Setting the band gap of K2PdCl6 (Fm-3m) by variation of thickness of a film with (111) faces

Task: find the thickness of a film with (111) faces at which K2PdCl6 (Fm-3m) has a band gap of 2.54 eV (tolerance 0.01 eV). Calculations are run with HSE06@PBE in GPAW 26.7.0. Geometries: relaxed earlier with PBE. No settings other than 5.7, 11.5, 17.2 and 23 Å can be run.

A first run at 23 Å gives 2.43 eV.

11.5 Å was chosen next, because the first run, made at one end of the range, had given a value that was too low and left settings on only one side. It gave 2.54 eV.

This is within the tolerance, and the search ends.